**Exercise: finding a wanted Young's modulus among crystals of space group P4/mmm**

There are 10 candidates, all of them crystals of space group P4/mmm. We want one with a Young's modulus of 483.0 GPa, accurate to 20.0 GPa. The calculations use PBEsol, run in Quantum ESPRESSO. For each candidate, the mean nearest-neighbour distance is known from earlier work. We list them here.

```
candidate  mean nearest-neighbour distance (Å)
Rb2ClF                                  3.0994
YSc2InN4                                2.3133
K2ClF                                   2.9473
ZrTaC2                                  2.2675
Tl2BrCl                                 3.3297
RbAgBr2                                 3.1199
TiZnIr2                                 2.6310
Ca2TeSe                                 3.0484
HfTiCN                                  2.1985
LaPbS2                                  2.9273
```

We can use a trend found in earlier results for crystals of space group P4/mmm. In these crystals, the Young's modulus is mostly lower where the mean nearest-neighbour distance is larger. That guides our choice.

We start with K2ClF. The calculation gives 31.5 GPa. This is too low. So we choose a crystal with a smaller mean nearest-neighbour distance: HfTiCN, with 2.1985 Å. It gives 481.6 GPa. This lies within the tolerance. The search therefore stops at this crystal.